# Finding the biaxial strain in the (010) plane that gives In4AsP3 (Cm) a target strain normal to the plane

At what biaxial strain in the (010) plane does In4AsP3 (Cm) reach a strain normal to the plane of −0.498 %, to within 0.090 %? To find out, we run GFN1-xTB calculations in tblite 0.8.0 at several settings. Calculations are possible at -1, -0.5, +0.5 and +1 %, and at no other settings.

The first run, at −1 %, gives 0.980 %. The current result is too high. It is known that a crystal that is stretched in a plane usually gets thinner across it, so the search continues with −0.5 %. This gives 0.490 %. Going by a straight line through the two latest results, the target should be at roughly +0.51 %. So we take +0.5 %, the nearest available, and obtain −0.455 %. This is within the tolerance of the target, so the search stops here.